### Pressure as a control parameter for the lattice parameter a of TaNbS5 (Amm2)

The aim was to identify the pressure at which TaNbS5 (Amm2) has a lattice parameter a of 4.757 Å, within 0.004 Å. To this end, optB88-vdW calculations were carried out with SIESTA 5.4.2. Only the settings 0, 1.5, 3 and 6 GPa could be sampled in the calculations.

A first run at 0 GPa gave 4.777 Å. The value obtained so far was too high. Since pressure usually shortens the lattice parameters, the search moved to 3 GPa, which gave 4.739 Å. A straight line through the last two runs reaches the target at about 1.6 GPa. The nearest available setting, 1.5 GPa, gave 4.757 Å. The deviation from the target of 4.757 Å is smaller than the tolerance, and the search was stopped at this point.